The question: at which biaxial strain in the (110) plane does the volume per atom of SiC (zinc blende) reach 10.61 Å³, within 0.02 Å³? Calculations with PET-OMAD-S in UPET 0.3.1 answer it. Only the settings 0, +0.75, +1.5 and +2.25 % are open to us.

First run: at 0 %, the result is 10.35 Å³. At this point the value is too low. A known fact helps here: stretching a crystal usually gives it more volume. It points the search toward +1.5 %. The value for +1.5 % is 10.61 Å³. This falls within the tolerance. No further runs are needed.